Among 12 crystals of space group P-4m2 that contain platinum, the task is to find one with an elastic constant C12 of 213.6 GPa, within 3.0 GPa. Candidates were run with EAM in LAMMPS, one by one. Previous calculations already provide the volume per atom for all candidates. They are collected in the table.

```json
[
  {"candidate": "FeCo3Pt4", "volume per atom (Å³)": 12.87},
  {"candidate": "Fe3Co2Pt7", "volume per atom (Å³)": 13.23},
  {"candidate": "Fe2Co3Pt3", "volume per atom (Å³)": 12.36},
  {"candidate": "Fe2Ni3Pt3", "volume per atom (Å³)": 12.17},
  {"candidate": "TiFeNi3Pt3", "volume per atom (Å³)": 12.94},
  {"candidate": "Co3Pd3PtW", "volume per atom (Å³)": 13.70},
  {"candidate": "Cu7Ag2Pt3", "volume per atom (Å³)": 13.00},
  {"candidate": "FeCo3Ni3Pt", "volume per atom (Å³)": 11.34},
  {"candidate": "Co3Ni3Pt2", "volume per atom (Å³)": 11.65},
  {"candidate": "Co3Pt3Mo2", "volume per atom (Å³)": 13.72},
  {"candidate": "Fe4Ni7Pt5", "volume per atom (Å³)": 11.89},
  {"candidate": "FeCo2Ni4Pt", "volume per atom (Å³)": 11.29}
]
```

Among crystals of space group P-4m2 that contain platinum, a larger volume per atom has mostly gone with a higher elastic constant C12 in earlier results, and the search uses this. Starting with Fe2Ni3Pt3, the calculated elastic constant C12 is 178.4 GPa. That is too low, so a crystal with a larger volume per atom comes next: Fe3Co2Pt7, with a volume per atom of 13.23 Å³. It gives 215.5 GPa. So this is the crystal we were after, and no further candidates need checking.